Using PBE in VASP, we calculate the volume per atom of ScVSi2 (Pmn2_1) at several settings of the biaxial strain in the (001) plane, looking for the one that gives 15.50 Å³ within 0.04 Å³. Runs are available at -2, -1, 0, +1 and +2 % and at no other settings.

Our starting point is -2 %, which gives 15.05 Å³.

Our current value is too low. Because stretching a crystal usually gives it more volume, the next run uses -1 %, and the result is 15.26 Å³.

From a linear estimate through the last two runs we get about +0.1 %, so we run at the nearest available setting, 0 %. It gives 15.47 Å³.

With 15.47 Å³ at 0 %, the target is met, and the search is done after three runs.